A target Debye temperature among crystals that contain barium

We have 10 crystals that contain barium and want the one whose Debye temperature is 490.4 K, within 10.0 K. Each candidate gets its own PBEsol calculation in VASP 6.6.1, one after another.

The earlier calculations give us the volume per atom of every candidate, as the table shows:

```
candidate            volume per atom (Å³)
Ba2Si (Pnma)                       36.907
Ba3MgS4 (Pm-3m)                    29.106
BaLi2Ta2O7 (I4/mmm)                11.997
Ba2SnPbO6 (Fm-3m)                  14.860
BaTe (rock salt)                   42.305
BaSrZr2O6 (P4/mmm)                 14.416
BaSrHf2O6 (I-42m)                  13.906
BaAgSb (P6_3/mmc)                  30.321
Ba3Al3SiGe2H3 (R3)                 20.530
BaCa2AsP (P4mm)                    35.305
```

So, going by earlier results for crystals that contain barium, a larger volume per atom mostly means a lower Debye temperature, and that is how the candidate is chosen.

Beginning with BaCa2AsP, we get a Debye temperature of 175.4 K. The value is too low. The next choice is therefore BaLi2Ta2O7, which has a smaller volume per atom of 11.997 Å³, and its result is 484.2 K. With that result, close to 490.4 K, this crystal is the one the search was looking for.